The aim is to find the biaxial strain in the (010) plane that brings the volume per atom of Ba3Ti2SnO9 (Cmmm) to 12.951 Å³, within 0.020 Å³. This is done by a sequence of calculations with PBEsol in GPAW 26.7.0. The settings open to calculation are restricted to -0.75, 0, +0.75 and +1.5 %.

The starting point is 0 %, for which 13.085 Å³ is found. Because the current result is too high and stretching a crystal usually gives it more volume, the search proceeds to −0.75 %. The value found there is 12.948 Å³.

Since this falls within the tolerance, the search is complete, two runs having been made. If the runs are interpolated, exactly 12.951 Å³ corresponds to about −0.734 %.